### Finding the pressure that gives TiB2 (P6/mmm) a chosen mean nearest-neighbour distance

This section determines the pressure that brings the mean nearest-neighbour distance of TiB2 (P6/mmm) to 1.928 Å within 0.002 Å. The calculations use PBEsol in Quantum ESPRESSO 7.5. We can run the calculation only at 0, 4, 8, 12 and 16 GPa.

At 0 GPa, the starting point, the calculation yields 1.949 Å. So far the value is too high. Given that pressure usually brings the atoms closer together, the search turns to 8 GPa, where the calculation yields 1.931 Å. Still short of the target after a step in the right direction, we go on to 12 GPa and obtain 1.923 Å. Both 8 GPa and 12 GPa, two adjacent settings, miss the tolerance, although their results enclose the target 1.928 Å. The best available choice is 8 GPa, with 1.931 Å. Linear interpolation between the two results gives about 9.5 GPa as the point where the target lies.